Among 9 crystals of space group R3m, we seek one whose maximum zone-centre phonon frequency without LO shift is 191.1 cm⁻¹, within 20.0 cm⁻¹. Calculations with AM05 in SIESTA check the candidates one at a time.

We already know the mean atomic mass of all candidates. Here it is.

| candidate | mean atomic mass (u) |
|---|---|
| Ga2AsP | 61.34 |
| MgSiN2 | 20.10 |
| CsS3Cl | 52.91 |
| MgZnO2 | 30.42 |
| Cd2TeSe | 107.85 |
| CdPbSeS | 107.66 |
| ZnHgSe2 | 105.98 |
| MgSnN2 | 42.76 |
| MgGeN2 | 31.24 |

A rule of thumb guides the next pick. In earlier results for crystals of space group R3m, those with a higher mean atomic mass mostly have a lower maximum zone-centre phonon frequency without LO shift.

1. The search begins with ZnHgSe2. The calculation gives 223.9 cm⁻¹.
2. To bring the value down, we need a higher mean atomic mass. Cd2TeSe has 107.85 u and gives 180.3 cm⁻¹.

That matches the target of 191.1 cm⁻¹. The search ends here, after two runs.